Which of 15 crystals that contain caesium has a maximum zone-centre phonon frequency without LO shift of 696.73 cm⁻¹, within 40.00 cm⁻¹? The maximum zone-centre phonon frequency without LO shift is calculated with PBEsol in GPAW, one candidate at a time.

The following table lists the mean nearest-neighbour distance for every candidate, taken from earlier calculations.

| candidate | mean nearest-neighbour distance (Å) |
|---|---|
| CsIO3 (R3m) | 2.12 |
| CsPbF3 (cubic perovskite) | 2.60 |
| CsN2 (I4/mmm) | 1.78 |
| CsF (CsCl type) | 3.11 |
| CsKPdF6 (F-43m) | 2.18 |
| CsTiTlCl6 (P3m1) | 2.55 |
| CsNaF2 (R-3m) | 2.57 |
| CsO2 (I4/mmm) | 1.85 |
| Cs2InCuCl6 (P-3m1) | 2.74 |
| CsSnAs (P6_3mc) | 2.99 |
| Cs2SnPbI6 (P4/m) | 3.27 |
| Cs2LiBiCl6 (P4/mmm) | 2.81 |
| Cs2PdCl4 (P4/mmm) | 2.64 |
| Cs2Ca2BrCl5 (Cmmm) | 2.91 |
| CsHgSb (P6_3/mmc) | 3.21 |

Earlier results for crystals that contain caesium show that those with a larger mean nearest-neighbour distance mostly have a lower maximum zone-centre phonon frequency without LO shift. This guides the choice among the candidates.

The calculation for CsNaF2 comes first and yields 267.75 cm⁻¹. To raise the result, a crystal with a smaller mean nearest-neighbour distance is taken: CsKPdF6 (2.18 Å). Its result is 577.37 cm⁻¹. A straight line through the last two results puts the target at a mean nearest-neighbour distance of about 2.03 Å. Of the crystals left, CsIO3 comes nearest (2.12 Å) and gives 705.55 cm⁻¹. This is the crystal that was looked for, and the search stops here.